### Search over share of Ag replaced by In for a target density in Ag (hcp)

Calculations with PET-OMat-S in UPET 0.3.1 serve to locate the share of Ag replaced by In at which Ag (hcp) reaches a density of 9.0 g/cm³, within 0.1 g/cm³. Only the settings 0, 37.5, 50, 87.5 and 100 % were available for the runs.

A first run is made at 0 % and gives 10.0 g/cm³. Starting at the edge of the range produced a result that was too high. The search therefore continues on the one remaining side with 37.5 %, for which the calculation gives 9.2 g/cm³. From a linear estimate through the last two runs, the target lies near 47 %, so the next run is at 50 %, the closest setting available. It gives 8.7 g/cm³. The search ends without a match. Settings 37.5 % and 50 % are neighbours and their results bracket 9.0 g/cm³, yet both fall outside the tolerance. Of the two, 37.5 % comes closest at 9.2 g/cm³. Linear interpolation puts the target at about 42 %.